Out of 13 films with (001) faces, which one comes to an ionisation energy of 4.760 eV, within 0.100 eV? We check the candidates one after another with HSEsol in VASP. Before these calculations, the structures had been relaxed with PBE. Previous calculations provide a starting point: the band gap of each candidate, shown here.

| candidate | crystal structure | film | band gap (eV) |
|---|---|---|---|
| SnO2(001) | rutile | 6.5 Å | 2.225 |
| SrO(001) | – | 13 Å, Sr at the surface | 3.546 |
| BaMgAg2O4(001) | – | 9 Å, Mg at the surface | 1.891 |
| ScN(001) | – | 9 Å, Sc at the surface | 1.006 |
| MgHf2O5(001) | Cmcm | 10.5 Å | 4.962 |
| Si(001) | diamond | 5.5 Å, H-capped | 2.708 |
| ScInN2(001) | – | 9 Å, In at the surface | 1.208 |
| Sr3Mn2O5(001) | – | 13 Å, Mn at the surface | 1.970 |
| SiGe(001) | Pnma | 10.3 Å, H-capped | 1.271 |
| YScN2(001) | – | 9 Å, Y at the surface | 0.995 |
| Si5Se2O8(001) | – | 9 Å, Se at the surface | 3.493 |
| TiO2(001) | P4_2/mnm | 7.4 Å | 3.009 |
| Sr3Ca2O5(001) | – | 13 Å, Ca at the surface | 4.047 |

Past results for films with (001) faces point the way, since a larger band gap in these crystals has mostly come with a higher ionisation energy.

We start with Sr3Mn2O5(001), which comes out at 6.185 eV. That is too high, so the next pick has a smaller band gap: YScN2(001), at 0.995 eV. It gives 2.849 eV. On a straight line through the last two results, the target falls at a band gap of about 1.554 eV. So we try SiGe(001), the closest one left at 1.271 eV, and get 4.827 eV. This is the crystal we were looking for.